Strain along [100] under uniaxial stress as a route to a target minimum direct gap in Ga4As3P (Amm2)

At which strain along [100] under uniaxial stress does the minimum direct gap of Ga4As3P (Amm2) reach 0.933 eV, within 0.020 eV? Calculations with GLLB-SC in GPAW answer this. The crystal structures were relaxed beforehand with PBE. A run can be set up at 0, +1.2, +2.4 and +3.6 %, but not at any other setting.

The first setting is 0 %, and it gives 0.993 eV.

An end setting was tried first, and the value it gave lies above the target. The remaining candidates are therefore all on one side. +1.2 % is next and yields 0.897 eV.

The target of 0.933 eV falls between two neighbouring settings, 0 % and +1.2 %. Neither result is close enough. The closer of the two is +1.2 %, which gives 0.897 eV. Drawing a straight line between the results, the target corresponds to about +0.7 %.